### Screening crystals of space group P4/nmm for a target effective electron mass

Using VASP 6.6.1 with PBEsol, the workflow calculates the effective electron mass of 9 crystals of space group P4/nmm one by one until it finds a value of 0.271 mₑ, within 0.030 mₑ. The table below lists the minimum direct gap of each candidate, as known from earlier calculations.

```
candidate   minimum direct gap (eV)
NaMgAs                        1.010
RbKO                          1.523
LaIO                          3.217
Na2InH4IO4                    3.116
KCdP                          0.611
BaClF                         5.225
KLaHfO4                       3.513
SrCdF4                        3.822
RbNaS                         2.421
```

For crystals of space group P4/nmm, a larger minimum direct gap has mostly been found together with a larger effective electron mass in earlier results. The search uses this to decide which candidate to calculate next.

1. Beginning with SrCdF4, the workflow obtains an effective electron mass of 0.573 mₑ.
2. Since the result lies above the target, a crystal with a smaller minimum direct gap is taken next: RbNaS, at 2.421 eV, which gives 0.272 mₑ.

Since the result lies within the tolerance around the target of 0.271 mₑ, this crystal is the one sought, and the search is complete.